The aim is the shear strain between [11-20] and [1-100] that brings the mean nearest-neighbour distance of TaC (WC type) to 2.2524 Å, within 0.0005 Å. Calculations with PBEsol in the unnamed plane-wave code answer this. Computations were restricted to 0, +1.12, +2.25 and +3.38 %.

Starting at 0 %, the result is 2.2558 Å.

The first run, at the limit of the available settings, gave too high a value. Only the settings on one side are left, and +2.25 % is tried next: 2.2493 Å.

A linear estimate from the last two runs puts the target at about +1.2 %. The nearest setting available is +1.12 %, which gives 2.2526 Å.

The target of 2.2524 Å is thus met within tolerance, after three runs.